The aim is to find the biaxial strain in the (001) plane at which ZnTe (zinc blende) has a density of 5.818 g/cm³, to within 0.005 g/cm³. Calculations use PBEsol in GPAW. Calculations can be done at -1, -0.5, 0, +0.5 and +1 % only, which sets the resolution of the answer.

At 0 %, the first result is 5.777 g/cm³.

Setting -1 % is tried next and gives 5.830 g/cm³. The choice follows from the last result being too low, since stretching a crystal usually lowers its density.

The target lies between the results at -1 % and 0 %, so we run at -0.5 %, which lies between them. It gives 5.803 g/cm³.

The search ends without a match. Settings -1 % and -0.5 % are neighbours, and their results enclose 5.818 g/cm³, yet both fall outside the tolerance. Closest is -1 % at 5.830 g/cm³. Linear interpolation puts the target near -0.78 %.